Finding the thickness of a film with (11-20) faces that gives CdHgTeSe (P3m1) a chosen band gap

At which thickness of a film with (11-20) faces does the band gap of CdHgTeSe (P3m1) come to 1.15 eV? The tolerance is 0.05 eV. To answer this, I ran PBE calculations in GPAW. Results can be computed for 4.5, 6.8, 9.1 and 11.4 Å, but not for any other setting.

I started at 6.8 Å. This gives 1.36 eV. This is too high. One result is not enough to tell which way to change the setting. I therefore tried 9.1 Å, which gives 1.14 eV. This result is within the tolerance of the target. The search ends here.